### Screening crystals that contain boron by Grüneisen parameter

Which of these 11 crystals that contain boron has a Grüneisen parameter of 0.715, to within 0.030? We find out by calculating candidates one after another with PBEsol in Quantum ESPRESSO 7.5. For each candidate, the shear modulus from earlier calculations is listed below.

| candidate | structure | shear modulus (GPa) |
|---|---|---|
| InBN2 | P-4m2 | 114 |
| ScB2 | P6/mmm | 203 |
| Zr2NbB6 | R-3m | 235 |
| InB3P4 | I-42m | 94 |
| B2PN | P3m1 | 192 |
| GaBPN | P3m1 | 119 |
| Nb2MoB6 | R-3m | 197 |
| HfTiB4 | Pmmm | 257 |
| ZrTi2B6 | R-3m | 253 |
| SrB6 | Pm-3m | 111 |
| InB3N4 | P-43m | 151 |

Among crystals that contain boron, those with a higher shear modulus mostly have a larger Grüneisen parameter as well, judging by earlier results. That shapes which candidate we try. Starting with Nb2MoB6, we get a Grüneisen parameter of 2.429. Too high. Next is InB3P4, whose shear modulus is lower at 94 GPa, and it gives 0.704. This is the crystal we were looking for, so the search stops after two runs.